Target: minimum direct gap of 2.09 eV, tolerance 0.08 eV. Candidates: 12 crystals that contain germanium. Method: PBEsol. Program: Quantum ESPRESSO 7.5. Calculations are made one candidate at a time. Earlier calculations give the following values of mean nearest-neighbour distance for the candidates.

| candidate | structure | mean nearest-neighbour distance (Å) |
|---|---|---|
| Ti3GeO8 | P2 | 1.8771 |
| TiGeO3 | P4mm | 1.9007 |
| LaGeNO2 | I2_12_12_1 | 2.0400 |
| Zr3Ge3N8 | R3 | 1.8980 |
| Si2GeSnO8 | Cmm2 | 1.8173 |
| SiGeO4 | P6_3 | 1.6380 |
| GeO2 | P3_121 | 1.7537 |
| Li2GeS3 | Cc | 2.2573 |
| ZnCdGe2O6 | R3 | 1.9300 |
| Si2GeN4 | P1 | 1.7479 |
| GeO2 | I-42d | 1.7555 |
| SiGe5N8 | R-3m | 1.9075 |

The choice is guided by earlier results for crystals that contain germanium: in these, the minimum direct gap is mostly smaller where the mean nearest-neighbour distance is larger. Starting with Si2GeN4, the calculation yields a minimum direct gap of 3.74 eV. Above target. Selecting a larger mean nearest-neighbour distance: LaGeNO2, mean nearest-neighbour distance 2.0400 Å, result 0.20 eV. Assuming a linear relation between the last two points gives 1.8840 Å. The remaining candidate closest to this in mean nearest-neighbour distance is Ti3GeO8 (1.8771 Å). Its value is 2.51 eV. A straight line through the last two results puts the target at a mean nearest-neighbour distance of about 1.9067 Å. Of the remaining candidates, SiGe5N8 (1.9075 Å) comes nearest. It gives 2.12 eV. The result agrees with the target of 2.09 eV within the tolerance. This crystal is therefore the one sought, found after four runs.